One at a time, 12 crystals of space group C2/m are calculated with PET-OMAD-S in UPET until one shows a volume per atom of 12.789 Å³, within 0.700 Å³.

Listed below is the mean atomic mass of every candidate, which is known in advance.

\begin{tabular}{lr}
\hline
candidate & mean atomic mass (u) \\
\hline
TiTaSi4 & 56.86 \\
Ti5NbN6 & 34.69 \\
HfW2SnS8 & 76.78 \\
Al3Cu & 36.12 \\
Sc2AlGaN4 & 30.33 \\
ZrHfSn2S8 & 63.63 \\
Sn4Te2SeS & 105.13 \\
Pb2TeS & 143.51 \\
ScAlInN3 & 38.13 \\
In2O3 & 55.53 \\
Li4Sc2TaNbS8 & 40.50 \\
Ta2Nb4N3 & 86.17 \\
\hline
\end{tabular}

Since earlier results for crystals of space group C2/m show a higher mean atomic mass mostly going with a larger volume per atom, the candidates are chosen accordingly.

To begin with, Ti5NbN6 is calculated and yields 9.490 Å³.

That is too low, so a crystal with a higher mean atomic mass comes next: In2O3, whose mean atomic mass is 55.53 u. It gives 13.235 Å³.

Since this is within the tolerance of the target value, this crystal is the one that was looked for, found after two runs.